We want to find, among 11 crystals that contain indium, a crystal with a band gap of 2.04 eV, allowing 0.08 eV either way. The band gap is calculated for one candidate after another with RPBE in Quantum ESPRESSO. The geometry of each crystal comes from an earlier relaxation with PBE, a separate method.

Each candidate's mean atomic mass is known in advance and appears in the table.

| candidate | mean atomic mass (u) |
|---|---|
| AlIn2N3 (I-4m2) | 50 |
| Sc2AlInN4 (P-4m2) | 36 |
| AlIn2P3 (I-4m2) | 58 |
| RbInBP2HO9 (P-1) | 28 |
| Ga2In2Sb3As (R3m) | 101 |
| Al3In5O12 (P1) | 42 |
| ZnIn2Ag (Heusler) | 101 |
| AlIn3O6 (R3) | 47 |
| ScAl3In2N6 (P3m1) | 37 |
| Ga3InP4 (R3m) | 56 |
| Al2GaInO6 (P-6m2) | 33 |

Earlier results tell us something helpful about crystals that contain indium: those with a higher mean atomic mass mostly have a smaller band gap. We let this guide the search.

Our first calculation is for AlIn2P3, with a result of 1.24 eV. Too low. The next candidate should have a lower mean atomic mass, so we take Al3In5O12, at 42 u, and get 1.84 eV. A linear estimate from the last two results suggests a mean atomic mass of about 37 u. Among the crystals still left, ScAl3In2N6 is nearest, at 37 u. Its result is 0.91 eV. For ScAl3In2N6 the value went the wrong way, which the rule of thumb did not predict. This shows the mean atomic mass is only part of the story, and the search continues. Since the value falls short, we look for a lower mean atomic mass. Al2GaInO6 has 33 u, and its result is 2.04 eV. This is within the tolerance of the target, so this crystal is the one we were looking for.